We want to find, among 11 crystals of four elements, one with a maximum zone-centre phonon frequency without LO shift of 192.84 cm⁻¹, give or take 30.00 cm⁻¹. Candidates are calculated one after another with PET-OMAD-S in UPET. From previous calculations, the mean nearest-neighbour distance of each candidate is as follows.

| candidate | structure | mean nearest-neighbour distance (Å) |
|---|---|---|
| ZrSiGeC | P3m1 | 2.0978 |
| Y2ScGaN4 | R-3m | 2.2763 |
| HgPb2TeS2 | P3m1 | 2.7312 |
| Li4Au2GePb | R3m | 2.6430 |
| Cd5Te2Se2S | R3m | 2.6499 |
| CdSnSbCl | Amm2 | 2.9478 |
| Y2GaInAs4 | P4/mmm | 2.8210 |
| B3SbAs2N2 | P3m1 | 1.7688 |
| CaMg2BiAs | P3m1 | 2.8162 |
| ZrMoO4F2 | Pmmm | 1.9177 |
| VWSi3Ge | Amm2 | 2.5694 |

Among crystals of four elements, a larger mean nearest-neighbour distance has mostly gone with a lower maximum zone-centre phonon frequency without LO shift in earlier results. We use this to choose the next candidate.

The search begins with CdSnSbCl, giving 146.56 cm⁻¹. Since the value is too low, a crystal with a smaller mean nearest-neighbour distance comes next. That is Y2GaInAs4, at 2.8210 Å, and it yields 211.07 cm⁻¹. This is the crystal in question, found after two runs.